Search for a target effective electron mass among crystals of three elements

The aim is to find, among 11 crystals of three elements, one with an effective electron mass of 0.53 mₑ within 0.05 mₑ. Candidates are calculated one after the other with r2SCAN+rVV10 in VASP. Before these calculations, all structures had been relaxed with PBE.

The minimum direct gap of each candidate, known from earlier calculations, is listed below.

<table>
<tr><th>candidate</th><th>structure</th><th>minimum direct gap (eV)</th></tr>
<tr><td>Cd2TeS</td><td>Cm</td><td>0.807</td></tr>
<tr><td>ScTaO4</td><td>P2_1/c</td><td>4.144</td></tr>
<tr><td>Al4Ga3As7</td><td>R3m</td><td>1.213</td></tr>
<tr><td>In8As3P5</td><td>Pm</td><td>0.475</td></tr>
<tr><td>Al5As3P2</td><td>R3m</td><td>2.543</td></tr>
<tr><td>MgCO3</td><td>R-3c</td><td>6.218</td></tr>
<tr><td>Zr3HfS8</td><td>P-42m</td><td>1.249</td></tr>
<tr><td>SnCO4</td><td>Cc</td><td>2.388</td></tr>
<tr><td>ZnCO3</td><td>R-3c</td><td>5.072</td></tr>
<tr><td>Mg2Hf3O8</td><td>P6_3mc</td><td>5.050</td></tr>
<tr><td>YGaN2</td><td>P-4m2</td><td>2.019</td></tr>
</table>

Among crystals of three elements, a larger minimum direct gap has mostly gone with a larger effective electron mass in earlier results, and the search uses this as a guide.

The search begins with In8As3P5. Its effective electron mass is 0.04 mₑ. Below the target, the search moves to a larger minimum direct gap and takes SnCO4 (2.388 eV). This gives 0.57 mₑ. With a result inside the tolerance, this is the crystal sought, found after two runs.